At which biaxial strain in the (0001) plane does the minimum optical phonon frequency of SiO2 (P3_221) reach 109.9 cm⁻¹, within 0.6 cm⁻¹? Calculations with PBE in VASP answer this. Settings other than -0.8, 0, +0.8 and +1.6 % are not available.

First run: 0 %, with 113.0 cm⁻¹. Too high. One run gives no direction, so a second is made at +0.8 %: 110.3 cm⁻¹. The target 109.9 cm⁻¹ is met within the tolerance, which ends the search after two runs.